The volume per atom of Sr6SnPbO2 (P4/mmm) should come to 28.635 Å³, within 0.300 Å³. The question is which share of Sr replaced by Ba achieves this. Runs with LDA in VASP are used to find out. Settings are fixed in advance. They are 0, 33.3, 50, 83.3 and 100 %, and runs are possible at these only.

First run: at 83.3 %, the value is 30.240 Å³. Too high so far. To find the direction, the next run is at 50 %. The result is 28.516 Å³. The result meets the target of 28.635 Å³ within the tolerance. The search stops after two runs.